Target: a density of 4.55 g/cm³, within 0.30 g/cm³. Candidates: 9 crystals that contain aluminium. Method: PBEsol in the unnamed code, one candidate per run.

The candidates and their known mean atomic masses:

\begin{tabular}{lr}
\hline
candidate & mean atomic mass (u) \\
\hline
Al3AsN2 (P3m1) & 30.65 \\
Al2W2S5O3 (Imm2) & 52.50 \\
AlBN2 (Pmc2\_1) & 16.45 \\
Hf2AlPt2Sb (I-42d) & 149.31 \\
Zn2AlAgS2O2 (Fmm2) & 45.22 \\
LiAl2AgS4 (I-4) & 37.13 \\
Al2Ga2SbAs2P (P2) & 62.00 \\
Hf2AlN (R-3m) & 99.49 \\
Al8As4P3N (R3m) & 38.90 \\
\hline
\end{tabular}

Previous results on crystals that contain aluminium indicate that the density is mostly higher when the mean atomic mass is higher. This trend directs the search.

Run 1: Al2W2S5O3, with a density of 5.85 g/cm³.

Too high. A crystal with a lower mean atomic mass is chosen, Al8As4P3N (38.90 u), and gives 3.23 g/cm³.

A straight line through the last two results puts the target at a mean atomic mass of about 45.75 u. Of the remaining candidates, Zn2AlAgS2O2 comes nearest (45.22 u) and gives 4.80 g/cm³.

The crystal meets the criterion, so no further candidate is needed. Total: three runs.